Searching indium vacancies for a chosen defect formation energy

Among 10 indium vacancies, we look for a defect formation energy of 2.803 eV with a tolerance of 0.200 eV. The defect formation energy of each candidate is calculated with MACE-MPA-0+D3(BJ) in MACE, one at a time. The table below lists the maximum shift of a host atom for each candidate. These values come from earlier calculations.

```
candidate,crystal structure,defect,max. shift of a host atom (Å)
InSb,zinc blende,"In vacancy, cell of 31 atoms",0.50
In2Ge2O7,Fd-3m,"In vacancy, cell of 43 atoms",0.13
InGaZnO4,R3m,"In vacancy, cell of 27 atoms",0.45
GaIn3Te2Se2,P3m1,"In vacancy (site 3 of 3), cell of 31 atoms",1.31
GaIn3P4,Cm,"In vacancy (site 1 of 3), cell of 31 atoms",0.36
AlIn6As5P2,Cm,"In vacancy (site 6 of 6), cell of 27 atoms",0.43
Sc3InN4,R-3m,"In vacancy, cell of 31 atoms",0.10
LiInO2,P4/nmm,"In vacancy, +1.5% biaxial strain in the (001) plane, cell of 31 atoms",0.34
Y2InN3,Immm,"In vacancy, cell of 29 atoms",0.20
In2TeSe,Pmn2_1,"In vacancy (site 1 of 4), cell of 31 atoms",1.57
```

Earlier results for indium vacancies show that those with a larger maximum shift of a host atom mostly have a lower defect formation energy. This rule guides the choice of the next candidate. Candidate 1 is the In vacancy in Y2InN3, with a calculated defect formation energy of 3.441 eV. This is too high, so the next candidate should have a larger maximum shift of a host atom. We take the In vacancy in GaIn3P4, whose maximum shift of a host atom is 0.36 Å. It gives 2.824 eV. The value is within the tolerance. This crystal is therefore the one sought, and the search ends after two runs.